We determine, with LAK in VASP 6.6.1, the biaxial strain in the (100) plane at which LaClO (P4/nmm) attains a volume per atom of 21.4 Å³ to within 0.1 Å³. Calculations are available only at 0, +1.5, +3 and +4.5 %.

At 0 %, the result is 20.2 Å³. With the value too low, the next step follows from physics: stretching a crystal usually gives it more volume. Hence +1.5 %, giving 20.5 Å³. Continuing beyond the last setting to +3 % gives 20.9 Å³. Linear estimation puts the target at about +4.9 %. The nearest setting available is +4.5 %, giving 21.3 Å³. The result lies within tolerance, so the search stops after four runs.